# Finding a wanted maximum zone-centre phonon frequency without LO shift among crystals with the Heusler structure

Which of 11 crystals with the Heusler structure has a maximum zone-centre phonon frequency without LO shift of 313 cm⁻¹, to within 8 cm⁻¹? We calculate the maximum zone-centre phonon frequency without LO shift one candidate at a time with PBEsol in VASP. From earlier calculations, the candidates have the following volumes per atom.

| candidate | volume per atom (Å³) |
|---|---|
| ZrTiNi2 | 14.537 |
| Ni2PdSn | 13.563 |
| Li2CdSn | 18.086 |
| Cs2HgTe | 42.621 |
| ZnCo2C | 9.405 |
| ZnPd2Bi | 17.186 |
| LiPdSn2 | 18.608 |
| MgZnAg2 | 16.197 |
| Sr2AuP | 25.509 |
| VAlCo2 | 11.476 |
| HfInRh2 | 16.372 |

Earlier results for crystals with the Heusler structure show that those with a larger volume per atom mostly have a lower maximum zone-centre phonon frequency without LO shift. This guides the choice of candidates. Our first choice is HfInRh2, with a result of 182 cm⁻¹. The result is below the target. Next is ZnCo2C, with a smaller volume per atom of 9.405 Å³, which gives 318 cm⁻¹. This crystal meets the target of 313 cm⁻¹, so the search stops after two runs.